Screening crystals with the Heusler structure that contain copper for a crystal with a given minimum optical phonon frequency

Among 13 crystals with the Heusler structure that contain copper, we look for a minimum optical phonon frequency of 123.99 cm⁻¹, within 2.00 cm⁻¹, by computing one candidate at a time with PBEsol in VASP 6.6.1. Earlier calculations provide the bulk modulus of each candidate, listed in the following table.

| candidate | bulk modulus (GPa) |
|---|---|
| Al2CoCu | 161 |
| LiAlCu2 | 97 |
| CdCu2Pb | 81 |
| AlCu2Ag | 138 |
| HfAlCu2 | 147 |
| ZrInCu2 | 133 |
| ScGaCu2 | 120 |
| TiInCu2 | 136 |
| LiCu2Ge | 105 |
| LiLuCu2 | 70 |
| HfInCu2 | 138 |
| ScInCu2 | 111 |
| Li2InCu | 46 |

The choice follows a trend from earlier results: among crystals with the Heusler structure that contain copper, a higher bulk modulus mostly comes with a higher minimum optical phonon frequency.

For LiLuCu2, the first candidate, the calculation gives 91.49 cm⁻¹.

Since the result is too low, the next candidate has a higher bulk modulus. ScInCu2 (111 GPa) gives 123.45 cm⁻¹.

With this result inside the tolerance, the search identifies this crystal and concludes after two runs.